Selecting from crystals of two elements by minimum direct gap

The task was to identify, among 11 crystals of two elements, a crystal with a minimum direct gap of 4.330 eV ± 0.200 eV. I calculated candidates one by one using LAK in VASP. Structural relaxation was done separately, with r2SCAN, before these runs. I list the candidates with their mean atomic mass, which was available before the search.

```
candidate  structure  mean atomic mass (u)
RbO             Immm                    51
Ag2O           Pn-3m                    77
Ga3Fe       P4_2/mnm                    66
ZrO2          Pca2_1                    41
RuO2        fluorite                    44
GeO2          P6_222                    35
Sr3P4           Fdd2                    55
Al2O3            R3m                    20
MgF2          rutile                    21
SiGe3           P3m1                    61
P3N5            Imm2                    20
```

Earlier results for crystals of two elements link the two properties: a higher mean atomic mass mostly means a smaller minimum direct gap. I pick the candidate accordingly.

Starting candidate: Al2O3, result 5.430 eV.

The result is above the target. Next came GeO2, with a higher mean atomic mass of 35 u, which gave 4.141 eV.

This is the crystal the search was meant to find, and no further candidates need checking.